The task is to find the share of Ca replaced by Pb at which the density of CaF2 (fluorite) reaches 4.1 g/cm³, within 0.3 g/cm³. We answer this with PBEsol calculations in SIESTA 5.4.2. The available settings are 0, 25, 50, 75 and 100 %. Nothing in between can be computed.

The first setting is 25 %, which gives 4.6 g/cm³. That is too high. One run does not tell us which way to go, so we make a second run at 0 %, which gives 3.2 g/cm³. The target of 4.1 g/cm³ lies between the results for the neighbouring settings 0 % and 25 %, but neither result is within the tolerance. The closer of the two is 25 %, with 4.6 g/cm³. A straight line between the two results reaches 4.1 g/cm³ at about 16 %.